Searching crystals of space group P1 for a wanted effective electron mass

Let's search 11 crystals of space group P1 for one whose effective electron mass comes to 0.557 mₑ, within 0.030 mₑ, calculating one candidate at a time with PBE in CP2K.

The table below lists the band gap of each candidate, known from earlier calculations.

```
candidate    band gap (eV)
CdSiGeSnO7           1.921
AlInSiGeO7           2.725
GaInSiGeO7           2.450
LuYAl6O12            3.848
Si16Ge3C             0.387
Si2GeSn3O12          2.378
SiGeSO3              3.248
SiGeSn2O8            2.557
Li3SbTe4O12          2.387
MgZnSi2P3N           1.482
TiSi2GeN4O2          2.490
```

Because earlier results for crystals of space group P1 show a larger band gap mostly paired with a larger effective electron mass, the band gap guides which candidate to try.

We start with GaInSiGeO7, whose effective electron mass comes out as 0.298 mₑ. This undershoots. The search turns to AlInSiGeO7, whose band gap is larger at 2.725 eV. The result is 0.348 mₑ. Below the target. Next is SiGeSO3, whose band gap is larger at 3.248 eV, giving 0.561 mₑ. This is the crystal that meets 0.557 mₑ, and we stop.